For HfN (rock salt), which pressure gives a lattice parameter a of 4.509 Å? A result within 0.005 Å counts. We find out with PBE in CP2K. Keep the available settings in mind. They are 0, 5, 10 and 20 GPa, and nothing in between.

We start at 0 GPa. The result is 4.525 Å.

With the value too high, we look to what we know: pressure usually shortens the lattice parameters. This points to 5 GPa, which gives 4.498 Å. So no setting hits the target. The target, 4.509 Å, falls between the results for 0 GPa and 5 GPa, two neighbouring settings, but both miss by more than the tolerance. The best we have is 5 GPa, which gives 4.498 Å. A straight line between the two results would reach the target near 3.0 GPa.